# Finding the volume per atom at which Re (Pm-3m) reaches a target pressure

Calculations with r2SCAN in VASP 6.6.1 were used to determine the volume per atom at which Re (Pm-3m) attains a pressure of 27 GPa, within 3 GPa. Within this study, runs can be made at 15.52, 16.194, 16.819, 17.545, 18.219 and 18.894 Å³ and at no other setting.

At 18.219 Å³, the initial calculation yields -19 GPa.

At this stage the result was too low. It is known that a smaller volume means a higher pressure, so 16.194 Å³ was chosen next, giving 11 GPa.

Linear estimation from the last two results places the target near 15.11 Å³, so we ran 15.52 Å³, which yields 26 GPa.

This lies within the tolerance, and the search for 27 GPa ended after three runs.

A full record of the runs, kept in the order of execution, is given in the table below.

| volume per atom (Å³) | pressure (GPa) |
|---|---|
| 18.219 | -19 |
| 16.194 | 11 |
| 15.52 | 26 |